**Identification of a crystal with a specified density among crystals of space group Cm**

Among 11 crystals of space group Cm, a crystal with a density of 5.8 g/cm³ ± 0.2 g/cm³ is sought. Candidates are calculated one after another using VASP at the rev-vdW-DF2 level. The mean atomic mass of each candidate is already known and is listed below.

```
candidate   mean atomic mass (u)
W3SeS5                     87.87
Mo2SeS3                    61.18
Nb4TeSe4S3                 75.94
AlBPN                      20.69
Al5In3Se8                  69.45
MoSeS                      68.99
W4Se5S3                   102.20
B3PN2                      15.24
HfTiVTe2S4                 73.42
Sc4Te3S3                   65.88
Ni2As3P2F3                 46.11
```

For crystals of space group Cm, earlier results indicate that the density is mostly higher where the mean atomic mass is higher. The candidates are chosen on this basis. Sc4Te3S3 was calculated first and yielded 4.4 g/cm³. Being below the target, the result points to a higher mean atomic mass. For W3SeS5 (mean atomic mass 87.87 u), the calculation gave 7.9 g/cm³. A straight line through the last two results put the target at a mean atomic mass of about 74.68 u. Of the remaining candidates, Nb4TeSe4S3 came nearest (75.94 u) and gave 5.8 g/cm³. This crystal reproduces 5.8 g/cm³ within the tolerance and is therefore the one that was looked for.